This study identifies, by calculation, the biaxial strain in the (111) plane required for the strain normal to the plane of Ba2YNbO6 (Fm-3m) to equal 1.1 % within 0.2 %. All runs use LAK as implemented in VASP 6.6.1. The search is restricted to the discrete settings -2, -1, +1 and +2 %.

Starting at -2 %, we obtain 1.7 %. The present value is too high. Because a crystal that is stretched in a plane usually gets thinner across it, the appropriate next setting is -1 %, and this yields 0.8 %. No admissible setting is found: -2 % and -1 % are neighbouring settings whose results bracket 1.1 %, but neither lies within the tolerance. The nearest result, 0.8 %, is obtained with -1 %, and a straight line between the two results reaches the target at about -1.3 %.